# Screening crystals that contain tin for a target minimum direct gap

This search identifies, among 9 crystals that contain tin, a crystal whose minimum direct gap equals 0.272 eV within 0.040 eV, calculating one candidate at a time (PBEsol, GPAW). The underlying crystal structures were obtained by relaxation with rVV10. For guidance, the mean atomic mass of each candidate is listed:

| candidate | structure | mean atomic mass (u) |
|---|---|---|
| GeSnTeSe | R3m | 99.48 |
| MgZn2Sn3O6 | P3m1 | 50.60 |
| Ge3SnTe2Se2 | Pm | 93.72 |
| SnPbTeSe | R3m | 133.12 |
| Sn4Te2SeS | Pm | 105.13 |
| PtSnS4 | P-3m1 | 73.67 |
| Ge3SnTeSe3 | Pm | 87.64 |
| HfSn4S10 | P-3m1 | 64.93 |
| SnPb3Te2Se2 | Pm | 144.18 |

Earlier results for crystals that contain tin show that a higher mean atomic mass mostly goes with a smaller minimum direct gap, which guides the choice.

For PtSnS4, the first candidate, the minimum direct gap is 1.196 eV. The result exceeds the target. Next is SnPb3Te2Se2, with a higher mean atomic mass of 144.18 u, which yields 0.292 eV. With this result, the crystal matching 0.272 eV is found.